Selection by mean nearest-neighbour distance from crystals that contain zinc

I ask which of 10 crystals that contain zinc has a mean nearest-neighbour distance of 2.68 Å, within 0.02 Å, and calculate the mean nearest-neighbour distance for one candidate at a time with CHGNet 0.3.0+D3(BJ) in the chgnet package.

I list the candidates with their mean atomic mass, which is known in advance.

```
candidate,structure,mean atomic mass (u)
ZnCd2S3,P3m1,64.40
ZnCdSe2,P3m1,83.93
Mg2ZnO3,Immm,27.00
MgZn5O6,P3m1,37.27
Ta2ZnO6,C2/m,58.14
MgZn3O4,Cm,35.56
Zn2SeS,P-4m2,60.45
ZnTe,P6_222,96.49
ZnGeN2,Pna2_1,41.51
CdZnS2,P3m1,60.48
```

In earlier results for crystals that contain zinc, crystals with a higher mean atomic mass mostly had a larger mean nearest-neighbour distance. I rely on this when picking the next candidate.

Beginning with MgZn3O4, I get 1.98 Å.

The result stays under the target, so the next candidate should have a higher mean atomic mass. For ZnTe, with 96.49 u, I get 2.68 Å.

This crystal meets the target of 2.68 Å, so the search ends here.